A target density of states near the Fermi level of 0.340 states/eV per atom, with a tolerance of 0.010 states/eV per atom, is set for ZrHf2C3 (Immm). The required thickness of a film with (001) faces is located by calculations with PBE in CP2K. Before these calculations, the structures were relaxed with LDA. The available settings are limited to 4.9, 9.8, 14.6 and 19.5 Å.

The initial calculation is performed at 19.5 Å and yields 0.278 states/eV per atom. 9.8 Å was chosen next and gave 0.341 states/eV per atom. It was selected because the first run, made at an extreme setting, gave a value that was too low, which leaves only the settings on one side. This lies within the tolerance of the target, and the search is stopped here.